We search 8 crystals that contain calcium for a formation energy of -1.11 eV/atom, within 0.06 eV/atom, and calculate the formation energy for one candidate at a time with r2SCAN in VASP.

The table below lists the mean nearest-neighbour distance for each candidate, taken from earlier calculations.

| candidate | structure | mean nearest-neighbour distance (Å) |
|---|---|---|
| CaNbVO6 | Cm | 1.854 |
| CaZn3O4 | Pmm2 | 2.008 |
| Ca3SiS | P3m1 | 2.892 |
| BaCaRu2O6 | I-42m | 2.111 |
| Ca3Au8 | Im-3m | 2.848 |
| Ca3P4 | Fdd2 | 2.509 |
| Ca4SnBi | P4mm | 3.212 |
| CaBe2Ge2 | P4/nmm | 2.486 |

The choice follows a trend from earlier results. In crystals that contain calcium, the formation energy is mostly higher when the mean nearest-neighbour distance is larger. We begin the search with Ca3Au8. Its formation energy comes out as -0.54 eV/atom. This is above the target, so we pick a crystal with a smaller mean nearest-neighbour distance next: Ca3P4, with a mean nearest-neighbour distance of 2.509 Å. It gives -1.12 eV/atom. That is close enough to -1.11 eV/atom, and the search ends with this crystal.